Target: a Debye temperature of 858.5 K ± 10.0 K, among 12 crystals of space group R-3m that contain nitrogen. Each Debye temperature is calculated individually with PET-OMat-S in UPET 0.3.1. The table below lists the known mean atomic mass for every candidate.

```
candidate  mean atomic mass (u)
Zr2Hf2VN5                    66
In2SN                        69
Y2CN                         51
YAlN2                        36
ZrHf3N4                      85
Al4InN5                      29
ZrHf4N5                      88
TaNbCN                       75
Y2ScGaN4                     44
Zr5HfN8                      53
Zr5SiN8                      43
Y2Sc5N7                      36
```

For crystals of space group R-3m that contain nitrogen, earlier results link a higher mean atomic mass to a lower Debye temperature in most cases. This trend guides which candidate is tried next. First, TaNbCN is calculated, giving a Debye temperature of 522.2 K. Too low. The next candidate, Al4InN5, has a lower mean atomic mass of 29 u and gives 852.7 K. The search therefore ends here, with this crystal as the one sought.